**Choice of share of As replaced by Sb for a set formation energy of Al3Ga5As5N3 (P3m1)**

This entry seeks the share of As replaced by Sb at which Al3Ga5As5N3 (P3m1) has a formation energy of -0.3206 eV/atom. A deviation of 0.0200 eV/atom is accepted. The runs use LDA in Quantum ESPRESSO 7.5. Runs are available only at the following settings: 0, 20, 60, 80 and 100 %.

Starting at 80 % gives a value of -0.0485 eV/atom. The value is too high. One run gives no direction. The second run, at 60 %, yields -0.1168 eV/atom. A straight line through the last two runs reaches the target at about 0 %. The nearest available setting is 0 %. It gives -0.3197 eV/atom. This value counts as a match for the target of -0.3206 eV/atom. The search ends here.